At which share of P replaced by As does the lattice parameter a of CaAgP (P-62m) reach 6.9785 Å, within 0.0090 Å? Calculations with PBEsol in the unnamed code answer this. The available settings are limited to 0, 33.3, 66.7 and 100 %.

At 0 %, the first result is 6.9230 Å. With the extreme setting, the first result was too low. The search therefore continued on the one remaining side with 33.3 %, which gave 6.9775 Å. The target of 6.9785 Å is met within the tolerance, and the search is complete.